The question considered is which biaxial strain in the (0001) plane brings the volume per atom of Cu2BrCl (P3m1) to 22.10 Å³, with a tolerance of 0.03 Å³. It is answered by PBE calculations in GPAW 26.7.0. Calculations are available only at the following settings: -0.8, 0, +0.8 and +1.6 %.

A first calculation at 0 % gives 21.90 Å³. As stretching a crystal usually gives it more volume, and the value obtained so far was too low, the search continued with +0.8 %. The result was 22.09 Å³. With this result the target of 22.10 Å³ is met within the tolerance, and the search ends.